**Tuning the mean nearest-neighbour distance of HfPtS4 (P2/m) by biaxial strain in the (100) plane**

To see at which biaxial strain in the (100) plane HfPtS4 (P2/m) attains a mean nearest-neighbour distance of 2.433 Å, within 0.001 Å, we run a sequence of calculations with PET-MAD-S 1.6+D3(BJ) in UPET 0.3.1. We should keep in mind that runs can only be made at the following settings: -2, -1, 0, +1 and +2 %.

At 0 %, the starting point, the result is 2.441 Å. The value so far is too high. Since stretching a crystal usually moves its atoms apart, the next setting should lie on the side this indicates, and so we take -2 %, which gives 2.432 Å. That meets the tolerance, and we can stop after two runs.